This entry follows a search through 10 crystals that contain gallium for a volume per atom of 23.00 Å³, within 0.60 Å³. Each candidate is calculated in turn with PBE+D3, using VASP.

The mean atomic mass is already known for every candidate and is listed below.

```
candidate  structure  mean atomic mass (u)
GaAlP2         P-4m2                 39.66
GaBP2           P3m1                 35.62
Ga2PN           P3m1                 46.11
GaAlN2        Pmc2_1                 31.18
Ga4TeSe2S       P3m1                 74.56
GaAlAs2       Pmc2_1                 61.64
GaAlN2         P-4m2                 31.18
LiGaTe2        I-42d                 82.97
AlGa3O6           R3                 33.21
GaAs        wurtzite                 72.32
```

For crystals that contain gallium, earlier results point to a rule: a higher mean atomic mass usually means a larger volume per atom. That guides the choice of candidates.

The search begins with AlGa3O6, at 9.60 Å³. That is too low, so next comes a crystal with a higher mean atomic mass: GaAs, at 72.32 u. It gives 23.23 Å³. That fits, so the search stops with this crystal.